Thickness of a film with (10-10) faces and the electron affinity of InAs (wurtzite)

Calculations with PBEsol+D3 in SIESTA are used to determine the thickness of a film with (10-10) faces at which InAs (wurtzite) has an electron affinity of 3.5 eV, within 0.1 eV. Runs can be carried out at 3.7, 7.4, 11.2 and 14.9 Å, and at no other settings.

The first run, at 7.4 Å, gives 3.9 eV. With the result above the target and no direction yet known, a second run at 14.9 Å is needed. It gives 4.3 eV. The previous step was in the wrong direction. A run on the opposite side, at 3.7 Å, yields 3.5 eV. In total three runs were needed, as this result falls within the tolerance.

All calculations made in the course of the search appear in the following table, in chronological order.

| thickness (Å) | electron affinity (eV) |
|---|---|
| 7.4 | 3.9 |
| 14.9 | 4.3 |
| 3.7 | 3.5 |